Calculations with PBE in VASP determine at which biaxial strain in the (0001) plane the mean nearest-neighbour distance of MgZnO2 (P3m1) reaches 2.002 Å within 0.002 Å. The accessible settings are limited to 0, +1.2, +2.4 and +3.6 %.

A first run at 0 % gives 1.996 Å. As stretching a crystal usually moves its atoms apart and the result so far is too low, the search moves to +1.2 %, giving 2.005 Å. Neither 0 % nor +1.2 %, which are neighbours among the available settings, gives a result within tolerance, although the target 2.002 Å lies between their results. Of the two, +1.2 % is closer, with 2.005 Å. A linear estimate places the target at about +0.8 %.